Which pressure gives NbWO5 (I4mm) a density of 4.58 g/cm³, within 0.01 g/cm³? Runs with PET-OMat-S in UPET settle it. Runs can be done only at 0, 1.5, 3, 4.5 and 6 GPa.

We start at 0 GPa and obtain 4.39 g/cm³. The value so far is too low. Since pressure raises the density, the next setting is 1.5 GPa, which gives 4.45 g/cm³. The linear estimate from the last two runs is about 4.7 GPa, so the next run is at 4.5 GPa, the closest available setting: 4.57 g/cm³. The result is close enough to 4.58 g/cm³, and the search ends here.